**Which biaxial strain in the (001) plane gives CsMgF3 (cubic perovskite) the minimum direct gap we want?**

Using G0W0@PBE in ABINIT, I look for the biaxial strain in the (001) plane at which the minimum direct gap of CsMgF3 (cubic perovskite) equals 10.415 eV, within 0.010 eV. I took crystal structures that had already been relaxed with PBEsol. Runs are available at 0, +0.8, +1.6 and +2.4 % and at no other setting.

The first calculation is at 0 %. It gives 10.504 eV. Too high on the first run, at a setting that cannot be pushed further: so the remaining candidates all lie on one side. The next run uses +1.6 % and gives 10.339 eV.

According to a linear estimate from the last two runs, about +0.86 % should hit the target. The nearest available choice is +0.8 %. It yields 10.421 eV. That is within the tolerance, which ends the search.